Here is the question. At which biaxial strain in the (001) plane does the band gap of AlGa2BN4 (P-42m) reach 4.04 eV, within 0.01 eV? We answer it with r2SCANh calculations in VASP 6.6.1. Before these calculations, the crystal structures had been relaxed. The method for that was PBEsol. The catch is that runs exist for 0, +0.75, +1.5 and +2.25 % and for nothing in between.

We start at 0 %. The result is 4.14 eV.
With the extreme setting yielding an excessive value in the first run, the remaining candidates all lie on a single side. The subsequent calculation at +0.75 % returns 4.11 eV.
A linear estimate from the last two points puts the target near +2.50 %. We run at +2.25 %, the closest available setting. That gives 4.04 eV.
This is close enough to 4.04 eV. We are done, after three runs.